Goal: find, among 10 crystals that contain titanium, a crystal whose formation energy is within 0.1000 eV/atom of -1.2226 eV/atom. The formation energy of each candidate is calculated separately with MACE-MPA-0 in MACE. Earlier calculations already provide the volume per atom for each candidate. These values are:

| candidate | structure | volume per atom (Å³) |
|---|---|---|
| TiVN | P4/nmm | 11.007 |
| Ti2AlGaO6 | R3 | 10.125 |
| TiO2 | rutile | 10.680 |
| Ti2TaCrC4 | Cmmm | 9.897 |
| TiTaNbNi9 | P4mm | 12.270 |
| TiNbO4 | I-4m2 | 12.508 |
| Ti5Si3Ge2 | P2/m | 14.818 |
| TiTa3 | R-3m | 17.849 |
| TiTaSi2 | R-3m | 16.317 |
| Ti2Mo2SiGe | P4mm | 15.730 |

The search draws on a trend seen earlier for crystals that contain titanium: a larger volume per atom mostly comes with a higher formation energy.

Candidate 1, TiO2, yields -3.1796 eV/atom. To bring the value up, Ti2Mo2SiGe is chosen for its larger volume per atom of 15.730 Å³. It yields -0.5155 eV/atom. A linear estimate from the last two results points to a volume per atom near 14.390 Å³. The closest remaining candidate is Ti5Si3Ge2, at 14.818 Å³, with -0.4825 eV/atom. Contrary to the rule of thumb, Ti5Si3Ge2 lies further from the target than the previous candidate. The volume per atom evidently does not decide the outcome alone, and the search goes on. To bring the value down, TiTaNbNi9 is chosen for its smaller volume per atom of 12.270 Å³. It yields -0.2675 eV/atom. The result for TiTaNbNi9 departs from the expected trend, which shows that the volume per atom is only a rough guide. The search proceeds. To bring the value down, TiVN is chosen for its smaller volume per atom of 11.007 Å³. It yields -1.2073 eV/atom. This is the crystal the search was looking for.